**Crystals of space group Cmc2_1 screened for longitudinal speed of sound**

I used PET-OMAD-S in UPET to find which of 10 crystals of space group Cmc2_1 reaches a longitudinal speed of sound of 9.577 km/s. The tolerance was 0.200 km/s, and each run covered one candidate. I looked up the mean nearest-neighbour distance for each candidate in earlier calculations. The table below lists them.

| candidate | mean nearest-neighbour distance (Å) |
|---|---|
| Pt4Si3Ge | 2.43 |
| LiSnSb | 2.94 |
| Si2P2O | 1.89 |
| Si2SnC3 | 1.93 |
| Si2N2O | 1.67 |
| CdHg2SeS2 | 2.55 |
| Si2As2O | 1.94 |
| Cu2SiO3 | 1.71 |
| In3AsP2 | 2.56 |
| Si2Ge3Sn | 2.43 |

Among crystals of space group Cmc2_1, a larger mean nearest-neighbour distance mostly goes with a lower longitudinal speed of sound. That is what earlier results show. It guided my choice here.

I started with Si2As2O, which gives 4.532 km/s. That is too low. So the next candidate has a smaller mean nearest-neighbour distance: Si2N2O, at 1.67 Å. It gives 9.620 km/s. That settles it, after two runs in total.